This section seeks, among 13 single layers, a crystal whose effective hole mass equals 0.77 mₑ to within 0.09 mₑ, with each candidate calculated in turn using PBE as implemented in CP2K.

The table below gives the band gap of the candidates, taken from earlier calculations.

| candidate | band gap (eV) |
|---|---|
| CaHCl | 4.13 |
| Sn3Se5S | 0.86 |
| Bi4Sb2S9 | 0.74 |
| WO2 | 1.38 |
| Ga4N3Cl3 | 1.89 |
| InBi2SbTe6 | 0.38 |
| TiPt2Se4S2 | 0.60 |
| InBi2SbS6 | 1.04 |
| Sr5SnO6 | 1.03 |
| La2Bi2Se3SO2 | 0.78 |
| Ge5SnO6 | 2.70 |
| GeBi2Te3Se | 0.61 |
| Al4N3Cl3 | 3.01 |

The choice of candidates is guided by earlier results for single layers, in which the effective hole mass is mostly larger where the band gap is larger. Starting with TiPt2Se4S2, the calculation gives an effective hole mass of 0.34 mₑ. This falls short of the target, and the search therefore turns to a crystal with a larger band gap, namely Sr5SnO6 (1.03 eV). Its result is 2.64 mₑ. Drawing a straight line through the two most recent results places the target near a band gap of 0.68 eV, so Bi4Sb2S9, the closest of those left at 0.74 eV, is calculated next and yields 1.23 mₑ. From a straight line through the last two results, the target should correspond to a band gap of roughly 0.65 eV, and the nearest remaining candidate, GeBi2Te3Se with 0.61 eV, gives 0.76 mₑ. This crystal thus meets the target of 0.77 mₑ, which concludes the search.